The aim is the uniaxial strain along z that brings the energy above the undeformed crystal of KTaO3 (cubic perovskite) to 11 meV/atom, within 1 meV/atom. Calculations with LDA in the unnamed plane-wave code answer this. Computations were restricted to +0.6, +1.2, +1.8, +2.4 and +3 %.

We start at +1.8 %, which gives 6 meV/atom.
The result is too low. It is known that the energy rises as the crystal is deformed further, which points to +3 %. The run at +3 % gives 15 meV/atom.
The target lies between the results at +1.8 % and +3 %, so the next run is at +2.4 %, between them. It gives 10 meV/atom.
With 10 meV/atom at +2.4 %, the target of 11 meV/atom is reached after three runs.